I look for the pressure that gives ScNi2 (cubic Laves) a mean nearest-neighbour distance of 2.5081 Å, within 0.0030 Å. Method: PET-MAD-S 1.6, run in UPET 0.3.1. The available settings are 0, 2.5, 5 and 10 GPa, and nothing in between.

I start at 0 GPa. It gives 2.5618 Å. So far the result is too high. I know that pressure usually brings the atoms closer together. That points to 5 GPa, and there I got 2.5332 Å. A straight line through the last two runs reaches the target at about 9.4 GPa. The nearest setting available is 10 GPa, which gives 2.5082 Å. This result is within the tolerance, so no further runs are needed.

The runs described above, in the order they were made:

| pressure (GPa) | mean nearest-neighbour distance (Å) |
|---|---|
| 0 | 2.5618 |
| 5 | 2.5332 |
| 10 | 2.5082 |